## Searching among crystals that contain molybdenum for a target formation energy

Which of 9 crystals that contain molybdenum has a formation energy of −0.70 eV/atom, within 0.03 eV/atom? The formation energy is calculated for one candidate at a time, with MACE-MPA-0 in MACE 0.3.16.

The mean nearest-neighbour distance of each candidate is known from earlier calculations and is listed in the following table.

| candidate | structure | mean nearest-neighbour distance (Å) |
|---|---|---|
| TiMoSi | half-Heusler | 2.561 |
| TiNb2Co8Mo | P-4m2 | 2.491 |
| TiCr2MoN4 | P2/m | 2.064 |
| TiMoCN | R3m | 2.123 |
| VMoSiGe3 | Cm | 2.622 |
| HfMo2N3 | P-6m2 | 2.213 |
| Ta3Co7Mo3 | R3m | 2.475 |
| HfMoN2 | P4/mmm | 2.230 |
| VMoN2 | R-3m | 2.096 |

For crystals that contain molybdenum, earlier results indicate that a larger mean nearest-neighbour distance mostly goes with a higher formation energy, and the choice of candidates is guided by this.

The search opens with VMoN2. Its formation energy is −0.60 eV/atom. The result exceeds the target. The next candidate therefore has a smaller mean nearest-neighbour distance: TiCr2MoN4 (2.064 Å), which gives −0.69 eV/atom. This agrees with the target of −0.70 eV/atom within the tolerance, which identifies the crystal sought after two runs.